Aim: find which of 9 sheets that contain iron has a density of states near the Fermi level of 0.925 states/eV per atom, within 0.020 states/eV per atom. The density of states near the Fermi level is calculated with rev-vdW-DF2 in VASP, one candidate at a time.

Table: mean nearest-neighbour distance for each candidate, from earlier calculations.

| candidate | form | mean nearest-neighbour distance (Å) |
|---|---|---|
| Ga2FeS4 | single layer | 2.2873 |
| FeBr2 | turned 180°, Br over Br | 2.6013 |
| FeCoPI | 2 layers | 2.2457 |
| FeCuI4 | single layer | 2.7286 |
| FeI2 | parallel, I over a deeper I | 2.8030 |
| FeS | single layer | 2.1658 |
| Fe2AsCl | 3 layers | 2.4249 |
| CdFeCl4 | single layer | 2.5064 |
| FeBi2Se4 | single layer | 2.7650 |

Earlier results for sheets that contain iron show a trend. Those with a larger mean nearest-neighbour distance mostly have a higher density of states near the Fermi level. This guides the choice of candidates.

1. FeCuI4 is calculated first. The density of states near the Fermi level is 1.028 states/eV per atom.
2. The result is too high. Next is a crystal with a smaller mean nearest-neighbour distance: FeBr2, with 2.6013 Å. It gives 0.936 states/eV per atom.

It meets the target of 0.925 states/eV per atom within the tolerance. The search stops after two runs.